### InN (wurtzite): reaching a target maximum zone-centre phonon frequency without LO shift by varying the strain along [0001] under uniaxial stress

The task is to find the strain along [0001] under uniaxial stress at which InN (wurtzite) has a maximum zone-centre phonon frequency without LO shift of 529 cm⁻¹. A deviation of 1 cm⁻¹ is allowed. Each run uses PET-OMat-S in UPET 0.3.1. Only a fixed set of settings is available. These are -1.5, 0, +1.5 and +3 %.

The first setting tried is 0 %. It yields 538 cm⁻¹. The value is too high. To find the direction, we try -1.5 %. This gives 546 cm⁻¹. The last two runs give a linear estimate of about +1.7 %. The nearest available setting is +1.5 %. There we get 529 cm⁻¹. This value is close enough to the target. No further runs are needed.